Which of 10 crystals that contain titanium has a volume per atom of 10.972 Å³, within 0.500 Å³? I worked through them one at a time with r2SCAN+rVV10 calculations in the unnamed code.

Here are the candidates with their known mean atomic mass:

| candidate | mean atomic mass (u) |
|---|---|
| TiSi2C3 (P3m1) | 23.3 |
| TiSnTe4 (P3m1) | 112.8 |
| Ba2TiTaO6 (Fm-3m) | 59.9 |
| Ti2MoSe6 (C2/m) | 73.9 |
| Sr2ZrTiO6 (I4/m) | 41.0 |
| ZrTiSi (P-62m) | 55.7 |
| TiIrSi (P-62m) | 89.4 |
| TiSnSe2S2 (P3m1) | 64.8 |
| TiAl (P4/mmm) | 37.4 |
| SrTi3O6 (P4/mmm) | 32.7 |

Among crystals that contain titanium, a higher mean atomic mass has mostly gone with a larger volume per atom in earlier results. I relied on that when picking candidates.

The first candidate is Ti2MoSe6, and its volume per atom comes out as 21.209 Å³. This is too high, so a crystal with a lower mean atomic mass is next: SrTi3O6, with 32.7 u. It gives 11.429 Å³. So this crystal is the answer, after two runs.